Calculations with PW91 in GPAW are made one candidate at a time, to find which of 13 crystals that contain aluminium has a shear modulus of 30.51 GPa, within 4.00 GPa.

The table below lists the formation energy of each candidate, taken from earlier calculations.

```
candidate    structure  formation energy (eV/atom)
Ga3AlAs4         P-43m                     −0.3926
GaAl3As4         P-43m                     −0.4819
YAlN2           P4/mmm                     −1.0581
AlSb       zinc blende                     −0.2160
AlGaSbP           Pmm2                     −0.3038
LuAl3       Cu3Au type                     −0.4158
ScAlN2          P4/mmm                     −1.4309
Al3Rh       Cu3Au type                     −0.4830
LiAl3       Cu3Au type                     −0.1153
GaAlAs2          P-4m2                     −0.4380
ScAl3       Cu3Au type                     −0.4687
AlSb          wurtzite                     −0.2091
AlAs       zinc blende                     −0.5292
```

Guided by earlier results for crystals that contain aluminium, the search relies on the finding that those with a higher formation energy mostly show a lower shear modulus. To begin, ScAl3 is calculated. Its shear modulus is 65.94 GPa. Too high, then. Next is AlSb (wurtzite), whose formation energy of −0.2091 eV/atom is higher, and it yields 28.54 GPa. This crystal fits, and the search ends here.